Goal: pick, from 10 crystals of space group C222, a crystal with a formation energy of −2.7807 eV/atom within 0.1000 eV/atom. The formation energy comes from PBEsol runs in VASP, one candidate at a time. The table below lists the volume per atom of each candidate from earlier calculations.

| candidate | volume per atom (Å³) |
|---|---|
| Nb3Si4As2 | 14.90 |
| Cd2TeSe | 31.09 |
| Al8CoCu3 | 14.16 |
| Al3SbAs2 | 24.93 |
| HfNbV2O8 | 12.10 |
| Ta3Al4Ni2 | 15.16 |
| Y3AlGa4N8 | 11.41 |
| HfTi2VO8 | 11.78 |
| Ti2WGe6 | 15.20 |
| ZrGe2SnO8 | 12.35 |

The choice draws on earlier results for crystals of space group C222: where the volume per atom is larger, the formation energy is mostly higher as well. The search begins with Ta3Al4Ni2. Its formation energy comes out at −0.0340 eV/atom. That is too high, so the next candidate has a smaller volume per atom: HfTi2VO8, at 11.78 Å³. It gives −3.0521 eV/atom. From the last two results, a linear estimate gives a volume per atom of about 12.08 Å³. The closest candidate left is HfNbV2O8 (12.10 Å³), which gives −2.7792 eV/atom. This crystal fits the target of −2.7807 eV/atom, and the search stops here.